**Finding the biaxial strain in the (0001) plane that gives Mg3BeHg3S7 (R3m) a chosen mean nearest-neighbour distance**

The question is which biaxial strain in the (0001) plane brings the mean nearest-neighbour distance of Mg3BeHg3S7 (R3m) to 2.381 Å within 0.001 Å. It is answered by runs with LDA in VASP 6.6.1. The available settings are limited to 0, +0.5, +1 and +1.5 %.

The search starts at 0 %. The result is 2.374 Å.

So far the value is too low. It is known that stretching a crystal usually moves its atoms apart. This points to +1 % as the next setting. The result is 2.381 Å. This meets the target of 2.381 Å. The search took two runs.